Which of 15 films with (001) faces has an ionisation energy of 7.159 eV, within 0.100 eV? We calculate the ionisation energy with LDA in CP2K, one candidate at a time. For the geometry, we relied on structures that had already been relaxed with PBE.

The table below gives the band gap for each candidate, taken from earlier calculations.

```json
[
  {"candidate": "Sc2AlN3(001)", "crystal structure": "Immm", "film": "18.5 Å", "band gap (eV)": 0.6},
  {"candidate": "MgSiO3(001)", "crystal structure": "C2/m", "film": "22.2 Å", "band gap (eV)": 2.4},
  {"candidate": "MgTi2O5(001)", "crystal structure": "Cmcm", "film": "15.2 Å", "band gap (eV)": 2.0},
  {"candidate": "PbSeO3(001)", "crystal structure": "P2_1/m", "film": "12.8 Å", "band gap (eV)": 3.1},
  {"candidate": "ZrTiO4(001)", "crystal structure": "P2/c", "film": "7.7 Å", "band gap (eV)": 2.3},
  {"candidate": "SiGe6(001)", "crystal structure": "C2/m", "film": "9.2 Å, H-capped", "band gap (eV)": 0.8},
  {"candidate": "Na2SO4(001)", "crystal structure": "Fddd", "film": "15.6 Å", "band gap (eV)": 4.4},
  {"candidate": "MgTiO3(001)", "crystal structure": "C2/m", "film": "11.8 Å", "band gap (eV)": 2.3},
  {"candidate": "Ti3S2O4(001)", "crystal structure": "–", "film": "9 Å, S at the surface", "band gap (eV)": 0.5},
  {"candidate": "Sc4InN5(001)", "crystal structure": "I4/m", "film": "4.5 Å", "band gap (eV)": 1.4},
  {"candidate": "ScAlO3(001)", "crystal structure": "C2/m", "film": "19.2 Å", "band gap (eV)": 3.7},
  {"candidate": "La2SO6(001)", "crystal structure": "C2/c", "film": "12.1 Å", "band gap (eV)": 4.0},
  {"candidate": "NaVO3(001)", "crystal structure": "C2/c", "film": "11.2 Å", "band gap (eV)": 2.8},
  {"candidate": "MgGeO3(001)", "crystal structure": "C2/m", "film": "5.9 Å", "band gap (eV)": 2.1},
  {"candidate": "KSbSe2(001)", "crystal structure": "P2/c", "film": "18.8 Å", "band gap (eV)": 1.0}
]
```

For films with (001) faces, earlier results point to a simple trend: the band gap and the ionisation energy tend to rise together, so a larger band gap mostly means a higher ionisation energy. That trend guides our choice.

First up is SiGe6(001). Its ionisation energy is 4.186 eV. Too low. The next candidate should have a larger band gap, so we pick ScAlO3(001), with 3.7 eV, and get 6.460 eV. The value lies below the target, so we turn to Na2SO4(001), whose band gap of 4.4 eV is larger. It comes out at 7.134 eV. With that, this crystal meets the target of 7.159 eV, and no further candidates need checking.